Search among 12 crystals of space group R3 for one with a band gap of 1.680 eV, with a tolerance of 0.100 eV. The band gap of each candidate is calculated in turn, with LDA (VWN) in FLEUR MaX-R8.1. No relaxation was part of these runs. The structures had already been relaxed with PBE.

Already available for every candidate is the mean atomic mass, listed here.

```
candidate,mean atomic mass (u)
Li2MoSnO6,32.45
In4Ni3Pt,103.80
Zn2GeSnO6,41.81
Si5GeSnC5,32.65
Li2HfMoO6,38.43
Mg2SiGeO6,24.53
Mg2TiSiO6,22.06
Al3GaS6,34.30
Ga3InO6,42.00
Ni4SiGe3,60.09
AlGa2InO6,37.72
Mg2SiSnO6,29.14
```

Among crystals of space group R3, a higher mean atomic mass has mostly gone with a smaller band gap in earlier results, so the choice is made with that in mind. Starting with Mg2SiGeO6, the result is 4.311 eV. With the value too high, Ni4SiGe3 comes next for its higher mean atomic mass of 60.09 u, and it gives 0.000 eV. The two most recent results, joined by a straight line, point to a mean atomic mass of roughly 46.23 u. Ga3InO6, with 42.00 u, is the nearest remaining candidate, and its calculation gave 1.747 eV. Found it. This crystal meets the tolerance after three runs.